**Picking a crystal by its density from crystals of space group P6_3/mmc**

Here we have 9 crystals of space group P6_3/mmc, and we look for one with a density of 3.6 g/cm³, within 0.2 g/cm³. The density is calculated for one candidate at a time with vdW-DF-C09 in SIESTA.

The mean atomic mass is already known for every candidate. Here it is:

| candidate | mean atomic mass (u) |
|---|---|
| Sn | 118.7 |
| InCu2 | 80.6 |
| InAg2 | 110.2 |
| GaSe | 74.3 |
| C | 12.0 |
| WSe2 | 113.9 |
| InS | 73.4 |
| SrAuAs | 119.8 |
| InAu2 | 169.6 |

For crystals of space group P6_3/mmc, a higher mean atomic mass mostly goes with a higher density, as earlier results show. That helps us decide which candidate to try.

The first candidate is InS, which gives 4.7 g/cm³. Too high. So we look for a lower mean atomic mass and choose C, at 12.0 u. Its result is 3.5 g/cm³. This crystal matches the target of 3.6 g/cm³, so we are done after two runs.